This section asks which of 12 crystals of space group R3 reaches a band gap of 1.74 eV, to within 0.20 eV. Candidates are calculated one by one with revTPSS in VASP. The crystal structures had been relaxed with PBEsol before these calculations.

The candidates and their known mean atomic masses are listed below.

```json
[
  {"candidate": "LaSc2AlO6", "mean atomic mass (u)": 35.2},
  {"candidate": "NaLiTaNbO6", "mean atomic mass (u)": 40.0},
  {"candidate": "TaNbAg2O6", "mean atomic mass (u)": 58.6},
  {"candidate": "AlGaIn2S6", "mean atomic mass (u)": 51.9},
  {"candidate": "Fe2RuBiO6", "mean atomic mass (u)": 51.8},
  {"candidate": "Pt4Bi7Sb", "mean atomic mass (u)": 197.1},
  {"candidate": "CdCoSn2O6", "mean atomic mass (u)": 50.5},
  {"candidate": "GaIn3O6", "mean atomic mass (u)": 51.0},
  {"candidate": "NaLiNb2O6", "mean atomic mass (u)": 31.2},
  {"candidate": "AlIn3O6", "mean atomic mass (u)": 46.7},
  {"candidate": "Sc2AlGaO6", "mean atomic mass (u)": 28.3},
  {"candidate": "Pt4Pb7Sb", "mean atomic mass (u)": 196.0}
]
```

Among crystals of space group R3, a higher mean atomic mass mostly goes with a smaller band gap, as earlier results show. The search uses this to choose the next candidate.

The first candidate is GaIn3O6. Its band gap comes out as 1.42 eV. A result that is too low calls for a lower mean atomic mass. The candidate NaLiTaNbO6 has 40.0 u. It yields 3.30 eV. Line through the last two results: mean atomic mass ≈ 49.1 u. Nearest candidate left is CdCoSn2O6 at 50.5 u. It gives 0.00 eV. A straight line through the last two results puts the target at a mean atomic mass of about 45.0 u. Of the crystals left, AlIn3O6 comes nearest (46.7 u) and gives 1.86 eV. This value is within the tolerance. The search thus ends after four runs with this crystal.